## Finding the biaxial strain in the (10-10) plane at which CoNiSi4 (R-3m) reached a chosen density

Our goal was a density of 4.97 g/cm³, within 0.01 g/cm³, for CoNiSi4 (R-3m). The question was which biaxial strain in the (10-10) plane gave this, and we found out by calculation with PBEsol in VASP. We could only run calculations at -2, -1, 0, +1 and +2 %, so we limited the search to these settings.

We began with a run at 0 %, which gave 5.03 g/cm³. At this point the value was too high. We knew that stretching a crystal usually lowers its density, so we chose +2 % as the next setting, on the side that this pointed to. It gave 4.91 g/cm³. A linear estimate from the last two runs put the target near +1.0 %. We used +1 %, the closest setting we could take, and obtained 4.97 g/cm³. That met the target: at +1 % the value was 4.97 g/cm³. We needed three runs in total to reach 4.97 g/cm³.